We seek the pressure that brings the density of YNi2B2C (I4/mmm) to 6.38 g/cm³, within 0.02 g/cm³, using SevenNet-0 calculations in SevenNet. The admissible settings are 0, 5, 10 and 15 GPa, and no others.

First run, at 0 GPa: 6.10 g/cm³. Result so far: too low. Known relation: pressure raises the density. Next setting accordingly: 10 GPa. Value: 6.39 g/cm³. This is within the tolerance, and the search ends.